At what strain along [001] under uniaxial stress does the minimum direct gap of BaSn2PbO6 (P4/mmm) come to 2.64 eV within 0.01 eV? I determined this with r2SCAN calculations in GPAW 26.7.0. The available runs cover -0.5, 0, +0.5 and +1 % and nothing in between.

At −0.5 % the result is 2.69 eV. My first run used a setting at one end of the available range, and the value came out too high. That left only the settings on one side. I ran 0 % next, and it gave 2.64 eV. That is within the tolerance, so I ended the search here after two runs.